# Finding the biaxial strain in the (001) plane that sets the maximum atomic spin moment of Mn2AlAu (Pmmm)

Goal: find the biaxial strain in the (001) plane that gives Mn2AlAu (Pmmm) a maximum atomic spin moment of 2.906 μB, to within 0.008 μB. Each run is a PBEsol calculation in GPAW. Calculations exist for -1.5, -0.75, 0, +0.75 and +1.5 % and for no other settings.

First run: -0.75 %, giving 2.784 μB. The result is below the target. A single run cannot tell the direction, so the next one is at +0.75 %. It gives 2.858 μB.

The linear estimate is about +1.72 %. We use +1.5 %, the nearest setting, and obtain 2.902 μB. This is within the tolerance, so the search ends.